# Setting the band gap of RuO4 (P-43n) by pressure

Target: a band gap of 2.47 eV for RuO4 (P-43n), tolerance 0.01 eV. Variable: pressure. Calculations: r2SCAN+rVV10 in VASP. Calculations can be carried out for 0, 0.5, 1 and 2 GPa only, and at no other setting.

Starting at 0 GPa, the calculation gives 2.58 eV.

Result of the first run, made at an extreme setting: too high. This leaves settings on one side only. 0.5 GPa is run next and gives 2.55 eV.

The last two runs, joined by a straight line, give an estimate of about 1.83 GPa. The next run is at 2 GPa, the nearest setting available, and gives 2.47 eV.

The run at 2 GPa gives 2.47 eV, which meets the target of 2.47 eV. Total: three runs.